We want the biaxial strain in the (0001) plane at which TaVSiC (R3m) has a density of 8.782 g/cm³, to within 0.010 g/cm³. To find it we run PBE in GPAW at several settings. Only -1.2, 0, +1.2 and +2.4 % are available as settings for a run.

The first run, at 0 %, gives 8.683 g/cm³.

The value so far is too low. Since stretching a crystal usually lowers its density, the next setting to try is -1.2 %, which gives 8.785 g/cm³.

This is within the tolerance, and the search is complete after two runs.

For exactly 8.782 g/cm³, interpolation between the runs gives about -1.16 %.